### Choosing the biaxial strain in the (001) plane that gives MgAg3 (Cu3Au type) a target Fermi velocity

Problem: at which biaxial strain in the (001) plane does the Fermi velocity of MgAg3 (Cu3Au type) reach 12.43 ×10⁵ m/s, within 0.04 ×10⁵ m/s? We answer this with PBE calculations in FLEUR. Structural relaxation was not part of these runs: it had been done before with PBEsol. Calculations are available only at the following settings: -2.4, -1.6, -0.8 and 0 %.

To start, we try 0 %, which gives 12.69 ×10⁵ m/s.
Here the first result is too high, and it came from an extreme setting. That leaves settings on one side only. Taking -0.8 % next, we obtain 12.44 ×10⁵ m/s.
Since this result is within the tolerance of the target, no further run is needed.